Which of the crystals of space group R3m has the volume per atom we are after?

Out of 13 crystals of space group R3m, which one comes to a volume per atom of 22.84 Å³, within 0.70 Å³? We check the candidates one after another with r2SCAN in the unnamed plane-wave code. Here is the known mean atomic mass for each candidate:

| candidate | mean atomic mass (u) |
|---|---|
| TiRe3Te4S4 | 103.8 |
| ScZn3InO6 | 41.1 |
| Sc3AlInN5 | 34.7 |
| Al3Ga4Sb7 | 86.6 |
| ZnAlTlO4 | 51.5 |
| Hg5Te2Se3 | 149.5 |
| Hg5TeSeS3 | 130.6 |
| TiWSiC | 68.0 |
| Ga2In2SbAs3 | 89.5 |
| ZnTe | 96.5 |
| Al4CdAs4Te | 64.8 |
| TiSiO4 | 23.3 |
| BaNiCu2 | 80.8 |

The choice is guided by a pattern seen earlier in crystals of space group R3m. Those whose mean atomic mass is higher mostly have a larger volume per atom.

The first candidate is ZnAlTlO4, with a volume per atom of 11.75 Å³.

That is too low, so the next pick has a higher mean atomic mass: TiRe3Te4S4, at 103.8 u. It gives 22.45 Å³.

That settles it: this crystal is the one we were after.